**A search over strain along [11-20] under uniaxial stress for a target band gap in Ca2IN (R-3m)**

The question is at which strain along [11-20] under uniaxial stress the band gap of Ca2IN (R-3m) reaches 3.29 eV, within 0.01 eV. We answer it with HSE06@PBE calculations in GPAW. Structural relaxation was done beforehand, with PBEsol. The runs can only be carried out at the following settings: -3, -2, -1 and 0 %.

We start at 0 % and obtain 3.50 eV.

The first run used a setting at one end of the available range, and its result came out too high. Only settings on one side are left to try, so the next run uses -1 %. It gives 3.44 eV.

A straight line through the two latest points gives about -3.5 %. We run the nearest available setting, -3 %, and get 3.29 eV.

Since this value is within the tolerance, we stop here, after three runs.